## Setting the volume per atom of NaGe3P3 (Pmc2_1) by adjusting the biaxial strain in the (001) plane

Problem: find the biaxial strain in the (001) plane for which the volume per atom of NaGe3P3 (Pmc2_1) is 23.451 Å³, within 0.040 Å³. Method: calculations with PBE, carried out in GPAW. Keep in mind that the crystal can be computed at -3, -2, -1 and 0 % only.

A first run is made at −2 %, and it gives 22.937 Å³. The value so far is too low. Since stretching a crystal usually gives it more volume, the next setting to try is 0 %, which gives 23.473 Å³. That result is close enough to 23.451 Å³, and the search stops after two runs.